Control of volume per atom in NiAg (R-3m) by biaxial strain in the (11-20) plane

At what biaxial strain in the (11-20) plane does the volume per atom of NiAg (R-3m) reach 14.793 Å³, within 0.030 Å³? Calculations with SevenNet-l3i5 in SevenNet are used to answer this. The available settings are limited to 0, +1, +2 and +3 %.

The search begins at 0 %, with a result of 14.685 Å³. So far the value is too low. The next setting, +2 %, is chosen on the side indicated by the fact that stretching a crystal usually gives it more volume, and it gives 15.038 Å³. The last two runs, joined by a straight line, point to about +0.6 %. At +1 %, the nearest available setting, the result is 14.855 Å³. None of the available settings gives a result within the tolerance. The target 14.793 Å³ lies between the results of the neighbours 0 % and +1 %. The closer one is +1 %, at 14.855 Å³. A linear estimate places the target at about +0.6 %.

Below, the runs described in this section are listed in the order of execution.

| strain (%) | volume per atom (Å³) |
|---|---|
| 0 | 14.685 |
| 2 | 15.038 |
| 1 | 14.855 |